Screening crystals that contain silicon by elastic constant C33

Among 11 crystals that contain silicon, we search for an elastic constant C33 of 329 GPa, with a tolerance of 10 GPa. The elastic constant C33 is calculated for one candidate after another, with LDA in the unnamed code. The following table gives the volume per atom of every candidate, taken from earlier calculations.

```
candidate,volume per atom (Å³)
TiSi5N8 (I-4),9.867
Zr5Si2C3 (R-3m),14.952
Mg8SiGe2Sn (I4/mmm),21.602
Zn8SiGe2Sn (I4/mmm),17.318
MgSiO3 (R-3),8.564
NbSiC2 (P6_3mc),11.920
Ti2Pt2SiGe (P-4m2),16.573
MoSiC2 (P6_3mc),11.276
Si3GeSnC3 (P3m1),13.591
CaCoNiSi2 (I-4m2),14.215
SiO2 (P4_12_12),13.995
```

Earlier results for crystals that contain silicon show a trend. Those with a larger volume per atom mostly have a lower elastic constant C33. I used this to choose the next candidate. For Zr5Si2C3, the first candidate, we get 312 GPa. The result is below the target. The next candidate should have a smaller volume per atom. We choose CaCoNiSi2, at 14.215 Å³. It gives 201 GPa. With CaCoNiSi2, we got further from the target. This does not fit the rule of thumb. The volume per atom is only part of the story. The search continues. Since the result is too low, we look for a smaller volume per atom. MoSiC2 has 11.276 Å³. Its result is 472 GPa. A linear estimate from the last two results gives a volume per atom of about 12.827 Å³. Si3GeSnC3 is the closest of the remaining candidates, with 13.591 Å³. It gives 330 GPa. It meets the target within the tolerance. The search needed four runs to find this crystal.